## Biaxial strain in the (0001) plane as a control on the volume per atom of CsTlPb2F6 (R3)

The aim is to find the biaxial strain in the (0001) plane at which CsTlPb2F6 (R3) attains a volume per atom of 23.076 Å³, to within 0.010 Å³. Calculations with PBE in CP2K provide the answer. Only the settings -1, -0.5, 0, +0.5 and +1 % enter the calculations, so the answer must come from among them.

A first run at 0 % returns 22.910 Å³. The value so far is too low. Since stretching a crystal usually gives it more volume, the search moves to +0.5 %, which gives 22.979 Å³. The linear estimate from the last two runs points to about +1.20 %. We run the nearest available setting, +1 %, and obtain 23.077 Å³. The value now falls within the tolerance, which ends the search after three runs.